A screen of crystals of three elements by minimum direct gap

Which of 9 crystals of three elements has a minimum direct gap of 1.543 eV, within 0.050 eV? This is answered by calculating the minimum direct gap of one candidate at a time, with WC+SOC in GPAW 26.7.0. Before these calculations, all structures were relaxed with a different method, r2SCAN.

Each candidate's mean atomic mass was available from the start and is listed below.

| candidate | structure | mean atomic mass (u) |
|---|---|---|
| Cs2PtCl6 | Fm-3m | 74.84 |
| MgCdSe2 | P-4m2 | 73.66 |
| AlAgS2 | P-4m2 | 49.74 |
| AlAgTe2 | P-4m2 | 97.51 |
| MgCdS2 | P-4m2 | 50.21 |
| K2PtCl6 | Fm-3m | 54.00 |
| AlAgSe2 | P-4m2 | 73.20 |
| Rb2PtCl6 | Fm-3m | 64.30 |
| MgCdTe2 | P-4m2 | 97.98 |

Within crystals of three elements, previous results show an opposite trend between the two properties: as the mean atomic mass increases, the minimum direct gap mostly decreases. The next candidate is chosen with this in mind.

AlAgTe2 is calculated first, with a result of 0.296 eV. Too low, so the next choice is K2PtCl6, whose mean atomic mass is lower (54.00 u). The result is 1.543 eV. It matches the target of 1.543 eV, so the search ends here.